Which share of In replaced by Al gives In8Sb3As2P3 (Pm) a lattice parameter a of 7.13 Å within 0.02 Å? Runs with PET-OMAD-S in UPET 0.3.1 answer this. Runs are possible only at 0, 12.5, 62.5, 87.5 and 100 %.

At 62.5 %: 7.25 Å. Too high. One run does not show which way to go, so a second run at 0 %: 7.55 Å. A straight line through the last two runs reaches the target at about 88 %. The nearest available setting, 87.5 %, gives 7.13 Å. The search is complete after three runs, as this result lies within tolerance.

The runs described above, in order:

```json
[
  {"share replaced (%)": 62.5, "a (Å)": 7.25},
  {"share replaced (%)": 0, "a (Å)": 7.55},
  {"share replaced (%)": 87.5, "a (Å)": 7.13}
]
```